10 crystals of three elements are candidates. Goal: longitudinal speed of sound 2.86 km/s within 0.09 km/s. The longitudinal speed of sound of each is computed in turn with PBE in the unnamed code. Known mean atomic mass for all candidates:

| candidate | structure | mean atomic mass (u) |
|---|---|---|
| Mg3Zn3N4 | P2/m | 33 |
| Y2Si2O7 | C2/m | 31 |
| W2SiC | P4/mmm | 102 |
| MgGeN2 | P3m1 | 31 |
| NaBiTe2 | R-3m | 122 |
| AlInO3 | R3c | 38 |
| Ga3AlAs4 | P-4m2 | 67 |
| TiMn2Mo | Heusler | 63 |
| NbVSi2 | Pmmm | 50 |
| Sc2GaN3 | P3m1 | 34 |

Among crystals of three elements, a higher mean atomic mass mostly goes with a lower longitudinal speed of sound, according to earlier results. The search uses this. The search begins with Ga3AlAs4, which gives 4.99 km/s. A candidate with a higher mean atomic mass should bring the value down. The next one is NaBiTe2, whose mean atomic mass is 122 u, and it gives 2.81 km/s. This crystal satisfies the search for 2.86 km/s. Total: two runs.